The volume per atom of TaC (rock salt) should come to 11.01 Å³, within 0.03 Å³. I search over the biaxial strain in the (111) plane, with PET-OMat-S in UPET 0.3.1. Runs are possible at -3.6, -2.4, -1.2 and 0 % only.

At 0 % the result is 11.22 Å³. I need to correct a value that is too high. Given that stretching a crystal usually gives it more volume, the setting to try is −1.2 %. It yields 11.08 Å³. Still short of the target. I move further, to −2.4 %: 10.92 Å³. Neither −2.4 % nor −1.2 % is within the tolerance, although the target falls between their results. Closest: −1.2 %, giving 11.08 Å³. Linear interpolation puts 11.01 Å³ at about −1.7 %.